At which biaxial strain in its plane does MoSeS (single layer) have a film height of 3.421 Å, within 0.008 Å? The calculations below, done with r2SCAN in VASP, answer this. We can only run the calculations at -3, -1.5, 0, +1.5 and +3 %.

Run one, at 0 %: 3.345 Å. The value lies below the target. To learn which way to go, a second run was made at +1.5 %, giving 3.308 Å.

From a straight line through the last two points, the target falls at about -3.1 %. At -3 %, the nearest setting, the result is 3.425 Å. This lies within the tolerance of the target, which ends the search.